Which of these 12 crystals that contain scandium comes to an effective hole mass of 0.66 mₑ within 0.04 mₑ? Candidates are taken one at a time, with PBEsol calculations in FLEUR. Earlier calculations give the following values of band gap for the candidates.

```json
[
  {"candidate": "ScInO3 (R32)", "band gap (eV)": 2.9},
  {"candidate": "YScO3 (P3m1)", "band gap (eV)": 3.6},
  {"candidate": "ScGaO3 (R3m)", "band gap (eV)": 2.1},
  {"candidate": "MgScSe2I (I-4m2)", "band gap (eV)": 1.7},
  {"candidate": "YScGaN3 (P3m1)", "band gap (eV)": 0.7},
  {"candidate": "ScBiTeO2 (I4mm)", "band gap (eV)": 0.6},
  {"candidate": "Sc2AlIn2N5 (R3m)", "band gap (eV)": 0.9},
  {"candidate": "NaScO2 (R-3m)", "band gap (eV)": 4.0},
  {"candidate": "LiScTe2 (R-3m)", "band gap (eV)": 0.3},
  {"candidate": "ScGaO3 (P3m1)", "band gap (eV)": 2.7},
  {"candidate": "Sc2AlGaO6 (P-6m2)", "band gap (eV)": 3.2},
  {"candidate": "ScPtSb (half-Heusler)", "band gap (eV)": 0.7}
]
```

Previous results suggest that, for crystals that contain scandium, the effective hole mass is mostly larger where the band gap is larger. Candidates are picked with this in mind.

Starting with ScBiTeO2: 0.30 mₑ. That is too low, so a crystal with a larger band gap is next: ScGaO3 (R3m), whose band gap is 2.1 eV. It gives 0.65 mₑ. ScGaO3 (R3m) gives 0.65 mₑ, close enough to 0.66 mₑ. Search closed after two runs.